I want to find the biaxial strain in the (010) plane at which Ge7Sn5 (C2) has a density of 5.971 g/cm³, within 0.020 g/cm³. For this I use MACE-MPA-0 in MACE. The runs I have available cover -1.5, 0, +1.5 and +3 % and nothing in between.

To start, I take -1.5 % and get 6.013 g/cm³. Since the value is too high and stretching a crystal usually lowers its density, I shift to 0 %. The result there is 5.923 g/cm³. I cannot reach 5.971 g/cm³ with the settings available. The neighbours -1.5 % and 0 % bracket it without either being within the tolerance. My best choice is -1.5 %, with 6.013 g/cm³, and a straight line between the two results suggests about -0.8 %.